Our task is to find, among 10 crystals that contain niobium, a crystal with a formation energy of −2.22 eV/atom, within 0.10 eV/atom. Each candidate gets its own PBEsol calculation in VASP 6.6.1. Earlier calculations tell us the mean nearest-neighbour distance of all the candidates. Let us write them down.

```
candidate   structure  mean nearest-neighbour distance (Å)
Nb2Cd2O7        Fd-3m                                2.041
TaNbCl8          P422                                2.514
Nb2CoRu        P4/mmm                                2.660
LuYTaNbO8          P2                                1.969
Nb2MoSi6         C222                                2.548
TaNb3C4          Imm2                                2.253
Ti2NbVSi8        Amm2                                2.476
ErNbC2           R-3m                                2.280
CaLi2Nb2O7       Cmcm                                1.975
Nb2VMoO8           Pm                                1.966
```

If we look at earlier results for crystals that contain niobium, a larger mean nearest-neighbour distance mostly comes with a higher formation energy. We choose the next candidate with that in mind.

First up is Nb2MoSi6. It comes out at −0.63 eV/atom.

That lands too high. We choose TaNb3C4, which has a smaller mean nearest-neighbour distance of 2.253 Å, and get −0.22 eV/atom.

The result for TaNb3C4 moves away from the target, against the rule of thumb, so mean nearest-neighbour distance is not all that matters. We keep searching. Since we're above the target, we try Nb2VMoO8, with its smaller mean nearest-neighbour distance of 1.966 Å. It gives −2.45 eV/atom.

A straight line through the last two results puts the target at a mean nearest-neighbour distance of about 1.996 Å. Of the crystals left, CaLi2Nb2O7 comes nearest, at 1.975 Å, and gives −2.79 eV/atom.

The rule of thumb fails for CaLi2Nb2O7, whose result moves away from the target. We note that mean nearest-neighbour distance isn't all that counts and keep going. Since we're below the target, we try Nb2Cd2O7, with its larger mean nearest-neighbour distance of 2.041 Å. It gives −2.19 eV/atom.

That matches what we want, so this crystal is our answer.